The aim is to find the pressure that brings the lattice parameter c of HfTiO4 (R-3m) to 16.68 Å, to within 0.02 Å. Each run is a calculation with MACE-MPA-0 in MACE 0.3.16. Calculations are available only at 0, 5, 10, 15 and 20 GPa.

Starting at 5 GPa, the result is 16.86 Å.

The value found up to this point is too high. Pressure usually shortens the lattice parameters, so the search moves to 15 GPa, where the result is 16.64 Å.

Since the target falls between the values at 5 GPa and 15 GPa, a run is made at 10 GPa, which lies in between. It gives 16.74 Å.

The settings 10 GPa and 15 GPa are neighbours, and the target of 16.68 Å lies between their results, yet neither result falls within the tolerance. The closer of the two is 15 GPa, with 16.64 Å. A straight line between the two results would reach the target at about 13.0 GPa.